Among 9 crystals that contain tungsten, I searched for the one whose minimum direct gap is 2.08 eV, with a tolerance of 0.03 eV. I calculated the minimum direct gap for each candidate in turn using HSEsol in VASP. The crystal structures used here had already been relaxed with PBE+D3(BJ).

The candidates and their known mean atomic mass are given in the following table.

```
candidate	mean atomic mass (u)
WMoTe2Se2 (P-6m2)	115.5
W2Mo2TeSe7 (P3m1)	103.3
WTeS (P6_3mc)	114.5
Cu2WSe2S2 (Fmm2)	76.1
WSnS4 (P-3m1)	71.8
WMoO4 (P-6m2)	57.3
W2TeSe3 (P2_1/m)	122.0
WMoS4 (Pmmn)	68.0
W2TeSe3 (Pmn2_1)	122.0
```

Since earlier results for crystals that contain tungsten show that a higher mean atomic mass mostly means a smaller minimum direct gap, I used the mean atomic mass to decide where to look next. The search started with WMoS4, whose minimum direct gap turned out to be 2.03 eV. Because the result was too low, I looked for a lower mean atomic mass and chose WMoO4 at 57.3 u. I got 2.08 eV. That meets the target of 2.08 eV within the tolerance, so this is the crystal I wanted, found after two runs.